Share of Al replaced by Sb needed for a chosen distance to the site's neighbours in AlRu (CsCl type)

Which share of Al replaced by Sb brings the distance to the site's neighbours of AlRu (CsCl type) to 2.5828 Å within 0.0020 Å? Runs with r2SCAN in the unnamed plane-wave code answer this. Calculations exist for 0, 6.25, 12.5 and 25 % and for no other settings.

The first run, at 25 %, gives 2.6300 Å. The first run used an end setting and gave a value that was too high. Only settings on one side remain. The next is 6.25 %, which gives 2.6124 Å. The change was in the right direction but too small. A run further on, at 0 %, gives 2.5827 Å. The result meets the tolerance. We stop here. An interpolation between runs puts exactly 2.5828 Å at about 0.02 %.